# A screen of crystals that contain tungsten by minimum direct gap

Which of 12 crystals that contain tungsten had a minimum direct gap of 1.21 eV, within 0.03 eV? The minimum direct gap was calculated for one candidate at a time with LDA (VWN) in FLEUR. The calculations started from structures that had already been relaxed with rev-vdW-DF2. The mean atomic mass was already known for every candidate, as the table below lists.

```
candidate  structure  mean atomic mass (u)
WS2         P6_3/mmc                    83
WMoTe2SeS       P3m1                   108
W3MoSe6S2       P3m1                    99
WMoO4          P-3m1                    57
WO2         P6_3/mmc                    72
WMoTe4          Pmma                   132
WMoTe3Se       P-3m1                   124
WMo3Se7S        P3m1                    88
W2TeSe3         P3m1                   122
WMoTe2Se2       P3m1                   115
WTe2        P6_3/mmc                   146
WMoSe4         P-6m2                    99
```

The choice of candidates drew on a pattern seen earlier in crystals that contain tungsten: where the mean atomic mass was higher, the minimum direct gap was mostly smaller.

The first candidate was WMoTe4, with a minimum direct gap of 0.80 eV. Too low, and the search moved to a lower mean atomic mass, choosing W3MoSe6S2 (99 u), which gave 0.63 eV. Contrary to the rule of thumb, W3MoSe6S2 took the value further from the target. The mean atomic mass alone did not decide the outcome, and the search continued. Since the value was below the target, WMoO4 was tried next, with a lower mean atomic mass of 57 u. The result was 1.21 eV. The match was close enough to 1.21 eV, and the search among the crystals ended with this one.